Searching crystals of four elements for a chosen formation energy

Among 11 crystals of four elements, we search for one whose formation energy equals -1.960 eV/atom to within 0.070 eV/atom. Each candidate is calculated in turn with PBEsol in the unnamed code.

Earlier calculations provide the volume per atom for all of the candidates, summarised in the table that follows.

\begin{tabular}{lrr}
\hline
candidate & structure & volume per atom (Å³) \\
\hline
La2I2NCl & P-4m2 & 28.2 \\
V2BiSbO8 & P422 & 12.1 \\
KCSN & Pbcm & 20.5 \\
TaWMoP3 & P-6m2 & 14.6 \\
Ag2SnTe2Se & Cmc2\_1 & 30.5 \\
LuYGa2O6 & Imm2 & 10.9 \\
Ni5AgAu7Sn3 & Amm2 & 15.8 \\
Be4CdSe2S3 & R3m & 17.1 \\
ZnGa2SiAs4 & I-42m & 22.0 \\
SnPbSeS & R3m & 25.9 \\
Y3Sc2GaN6 & C2/m & 12.6 \\
\hline
\end{tabular}

Among crystals of four elements, a larger volume per atom has mostly gone together with a higher formation energy in earlier results, and the search makes use of this.

For SnPbSeS, the first candidate, the calculated formation energy is -0.501 eV/atom. This is too high, so a crystal with a smaller volume per atom is chosen next: Ni5AgAu7Sn3, with a volume per atom of 15.8 Å³. It gives 0.015 eV/atom. The result for Ni5AgAu7Sn3 moved away from the target, against the rule of thumb, so the volume per atom is evidently not all that matters. The search continues. Since the value is too high, we move to a crystal with a smaller volume per atom, namely LuYGa2O6 at 10.9 Å³. Its result is -2.726 eV/atom. A straight line through the last two results puts the target at a volume per atom of about 12.3 Å³. Among the remaining candidates, V2BiSbO8 comes nearest, at 12.1 Å³, and it gives -1.912 eV/atom. This crystal is therefore the one being looked for, and the search stops.